### The minimum direct gap of crystals of space group P3m1 and the search for a target value

The search is among 9 crystals of space group P3m1. The target is a minimum direct gap of 6.428 eV, within 0.100 eV. Calculations are made singly, with PBE0 in VASP 6.6.1. The crystal structures were relaxed beforehand with PBE. This is a different method.

The table below gives the known mean atomic mass of every candidate.

```
candidate,mean atomic mass (u)
Cd4TeSe2S,95.9
YScO3,36.4
Ga2InSb3,103.3
Mg2Cd2TeSe3,79.7
AlGaInAs3,72.7
ScInN2,46.9
Zn4TeSe2S,72.4
ScInO3,41.6
Hg4TeSe2S,140.0
```

Among crystals of space group P3m1, a higher mean atomic mass has mostly been found together with a smaller minimum direct gap. The choice of candidates is guided by this.

1. First, Mg2Cd2TeSe3 is calculated. The result is 2.500 eV.
2. The result is too low. A lower mean atomic mass is therefore sought. YScO3 is chosen (36.4 u), and it gives 6.371 eV.

This crystal is accordingly the one looked for, and no further crystals are examined.